### Finding the pressure that gives GaN (wurtzite) a chosen lattice parameter c

We want to find the pressure at which GaN (wurtzite) has a lattice parameter c of 5.12 Å, give or take 0.01 Å. To get there we run Stillinger-Weber calculations in LAMMPS 22 Jul 2025. The settings we can run are 0, 4, 8 and 12 GPa, and those are the only ones available to us.

At 0 GPa, our first calculation comes out at 5.21 Å. The result is too high. It helps to recall that pressure usually shortens the lattice parameters. Following that, we try 8 GPa, which gives 5.15 Å. From the last two runs, a linear estimate says about 12.0 GPa. We go to 12 GPa, as close as we can get, and the result is 5.12 Å. The answer is 12 GPa, with 5.12 Å. That makes three runs altogether.